Selecting from films with (110) faces by electron affinity

Among 12 films with (110) faces, the aim is an electron affinity of 3.853 eV within 0.080 eV. Candidates are calculated one after another with PBE in GPAW.

From earlier calculations, the mean nearest-neighbour distance of every candidate is already known, as listed below.

| candidate | crystal structure | film | mean nearest-neighbour distance (Å) |
|---|---|---|---|
| MgTe(110) | zinc blende | 6.9 Å | 2.761 |
| K6BrCl5(110) | P2/m | 7.9 Å | 2.960 |
| GeSe2(110) | I-42d | 10.7 Å | 2.336 |
| LiInTe2(110) | I-42d | 6.9 Å | 2.742 |
| KNa2Cl3(110) | – | 8 Å, Na at the surface | 3.091 |
| HgTe(110) | zinc blende | 11.8 Å | 2.830 |
| HfSiTe4(110) | Cmc2_1 | 7.6 Å | 2.681 |
| BeSiN2(110) | I-42d | 8.6 Å | 1.711 |
| BSb(110) | zinc blende | 7.5 Å | 2.235 |
| GaCuS2(110) | I-42d | 9.5 Å | 2.279 |
| RbKAu2(110) | Heusler | 11.6 Å | 3.474 |
| SiGeO4(110) | C222_1 | 10.1 Å | 1.678 |

In earlier results for films with (110) faces, those with a larger mean nearest-neighbour distance were mostly the ones with a smaller electron affinity. This is used to pick the next candidate.

1. For HfSiTe4(110), the first candidate, the result is 4.258 eV.
2. Since the result is too high, the next candidate has a larger mean nearest-neighbour distance. K6BrCl5(110), with 2.960 Å, gives 1.939 eV.
3. Next is LiInTe2(110), with a mean nearest-neighbour distance of 2.742 Å, closest among the remaining candidates to the estimate of 2.730 Å from a straight line through the last two results. It gives 3.817 eV.

This is the crystal that was looked for, and the search ends here.